Matching of a target change in volume per atom within a set of lutetium-doped crystals

Among 10 lutetium-doped crystals, the one with a change in volume per atom of 1.2 %, within 0.1 %, is sought. The change in volume per atom is calculated for one candidate at a time with PBEsol in the unnamed plane-wave code. Values of distance to the site's neighbours from earlier calculations are given below for all candidates.

```
candidate  crystal structure                      defect  mean distance to neighbours (Å)
TiO2                P4_2/mnm  Lu-doped, cell of 24 atoms                            2.152
LaAlO3                  R-3c  Lu-doped, cell of 40 atoms                            2.638
CaCdC2O6                 R-3  Lu-doped, cell of 40 atoms                            2.225
CdS                 wurtzite  Lu-doped, cell of 36 atoms                            2.542
NbN                  WC type  Lu-doped, cell of 36 atoms                            2.288
InP              zinc blende  Lu-doped, cell of 32 atoms                            2.620
IrO2                P4_2/mnm  Lu-doped, cell of 24 atoms                            2.111
Cu2ZnSnS4                I-4  Lu-doped, cell of 32 atoms                            2.522
TiN                rock salt  Lu-doped, cell of 32 atoms                            2.192
Au5Sn                    R32  Lu-doped, cell of 24 atoms                            2.974
```

In earlier results for lutetium-doped crystals, the distance to the site's neighbours and the change in volume per atom mostly change in opposite directions. This relation, limited to lutetium-doped crystals, served as a guide in the search.

The calculation for Lu-doped NbN, chosen as the first candidate, gives 0.9 %.

With the result below the target, Lu-doped CaCdC2O6 is selected next for its smaller distance to the site's neighbours of 2.225 Å. This yields 1.2 %.

As this value lies within the tolerance of the target, the search among the crystals was concluded with this candidate.